We determine the share of S replaced by O at which Hf2SnS6 (single layer) has a lattice parameter a of 3.601 Å. The tolerance is 0.006 Å. Calculations use PBEsol as implemented in VASP 6.6.1. Calculations are available only at 0, 16.7, 50, 83.3 and 100 %.

We start at 100 %. This gives 3.203 Å. The opening run, at an extreme setting, returns too low a value. This leaves settings on one side only. With 83.3 %, the result is 3.266 Å. The previous step helped but did not reach the target. We extend to 50 %, which gives 3.369 Å. The last step went the right way but not far enough. We continue to 16.7 %. It gives 3.589 Å. The direction is correct and the distance is not yet sufficient. A run at 0 % returns 3.604 Å. The search is complete after five runs, as this result lies within the tolerance.

All runs are listed below in the order in which they were made.

| share replaced (%) | a (Å) |
|---|---|
| 100 | 3.203 |
| 83.3 | 3.266 |
| 50 | 3.369 |
| 16.7 | 3.589 |
| 0 | 3.604 |